### Among crystals that contain fluorine, a crystal with a given band gap

Which of 9 crystals that contain fluorine has a band gap of 4.835 eV, within 0.200 eV? The band gap is calculated with PBE+D3(BJ) in Quantum ESPRESSO for one candidate at a time. Before these calculations, the structures were relaxed with another method, PBE. Each candidate's mean atomic mass is known beforehand and appears in the table below.

\begin{tabular}{lrr}
\hline
candidate & structure & mean atomic mass (u) \\
\hline
InHClF & Pmmm & 43 \\
K2NaAlF6 & Fm-3m & 24 \\
MgZnF4 & Cmmm & 28 \\
InHF2 & P4/mmm & 38 \\
Ca3PbF8 & Cmmm & 40 \\
CsRbClF & P4mm & 68 \\
Li2ClF & P4/mmm & 17 \\
Cs2RbF3 & I4/mmm & 68 \\
CsLaNF & R3m & 76 \\
\hline
\end{tabular}

Among crystals that contain fluorine, a higher mean atomic mass has mostly gone with a smaller band gap in earlier results, and this guides the search.

The search starts with InHF2, which gives 0.956 eV. That is too low, so a crystal with a lower mean atomic mass comes next: Li2ClF, whose mean atomic mass is 17 u. It gives 6.610 eV. Taking a straight line through the last two results, a mean atomic mass of about 24 u should meet the target. This makes K2NaAlF6, at 24 u, the next choice, and it gives 6.891 eV. With K2NaAlF6, the result moved further from the target, against the guide, so the mean atomic mass alone does not settle the matter. The search goes on. With the result above the target, MgZnF4 is chosen for its higher mean atomic mass of 28 u. It gives 4.856 eV. The crystal thus meets the target within the tolerance, and the search ended.